### Search for the thickness of a film with (110) faces that yields a target band gap in HgS (zinc blende)

The thickness of a film with (110) faces at which the band gap of HgS (zinc blende) reaches 0.52 eV, within 0.02 eV, is determined from PBEsol calculations performed with VASP 6.6.1. No settings other than 6.2, 8.3, 10.4 and 12.5 Å were available for the calculations.

At 6.2 Å, a value of 0.86 eV is obtained. The value from the first run at an extreme setting was found to be too high, which left settings on one side only. 10.4 Å was taken next and gave 0.51 eV. This result is within the tolerance, so the search was concluded.